Target: a density of states near the Fermi level of 0.35 states/eV per atom within 0.01 states/eV per atom for CdGeAs4P2 (P-6m2). Variable: pressure. Calculations: PBE, CP2K 2026.2. The admissible settings are 0, 3, 6 and 12 GPa, and no others.

The first run is at 0 GPa and gives 0.37 states/eV per atom. Since the first run already sat at an end of the range and came out too high, every remaining candidate lies on one side of it. Next: 3 GPa. Result: 0.34 states/eV per atom. The result lies within the tolerance around the target 0.35 states/eV per atom. The search stops after two runs. Interpolating between the runs gives about 2.00 GPa for exactly 0.35 states/eV per atom.